Which of 12 crystals that contain lead has a shear modulus of 9.0 GPa, within 1.0 GPa? The shear modulus is calculated with PBEsol in GPAW, one candidate at a time.

From earlier calculations, the candidates have the following values of volume per atom:

```
candidate	volume per atom (Å³)
Ba3PbO (Pm-3m)	32.1
BaPbBi2 (P4/mmm)	32.5
BaPbS2 (R-3m)	28.8
Pb6SeS5 (C2/m)	26.1
PbBi (CsCl type)	30.1
Si6SnPb (R3m)	23.6
LiPbBr3 (cubic perovskite)	39.8
Ag2PbS2 (P-3m1)	21.3
SiGe2Pb (Pmm2)	26.0
ZnPb2Te2S (P-3m1)	26.9
SiPbO3 (cubic perovskite)	10.2
SrPb2 (CdI2 type)	33.8
```

The search is guided by a trend seen in earlier results for crystals that contain lead: where the volume per atom is larger, the shear modulus is mostly lower.

The search starts with Si6SnPb, which gives 39.6 GPa. To lower the result, a crystal with a larger volume per atom is taken: PbBi (30.1 Å³). Its result is 8.3 GPa. The result lies within the tolerance, so this crystal is the one sought. The search took two runs.